Using HSEsol in VASP, we calculate the band gap of 13 crystals of space group P-6m2 one by one until a value of 3.248 eV, within 0.200 eV, is found. The crystal structures used here had been relaxed beforehand with PBE. The table below gives the mean atomic mass of each candidate, which is known beforehand.

<table>
<tr><th>candidate</th><th>mean atomic mass (u)</th></tr>
<tr><td>ScGaIn2O6</td><td>44.03</td></tr>
<tr><td>Y2Te2S</td><td>93.01</td></tr>
<tr><td>Lu2ScAlO6</td><td>51.79</td></tr>
<tr><td>ScAlIn2O6</td><td>39.76</td></tr>
<tr><td>Al2CO</td><td>20.49</td></tr>
<tr><td>Ni2TeSe</td><td>80.99</td></tr>
<tr><td>La2ZrS2N2</td><td>65.88</td></tr>
<tr><td>Zn2TeSe</td><td>84.33</td></tr>
<tr><td>Y2ScAlO6</td><td>34.57</td></tr>
<tr><td>Mn2PI</td><td>66.94</td></tr>
<tr><td>Sc3GaN4</td><td>32.58</td></tr>
<tr><td>Co2PI</td><td>68.94</td></tr>
<tr><td>Ni2PI</td><td>68.81</td></tr>
</table>

Earlier results for crystals of space group P-6m2 show that those with a higher mean atomic mass mostly have a smaller band gap. We use this to guide the choice among the candidates.

1. For Ni2TeSe, the first candidate, the calculation yields 0.000 eV.
2. To raise the value, the next candidate is ScAlIn2O6, with a lower mean atomic mass, namely 39.76 u. Its result is 3.534 eV.
3. The linear estimate from the last two results is a mean atomic mass of about 43.10 u. Among the remaining crystals, ScGaIn2O6, with 44.03 u, is nearest, and its value is 3.129 eV.

This value lies within the tolerance of the target, so this crystal is the one we were looking for.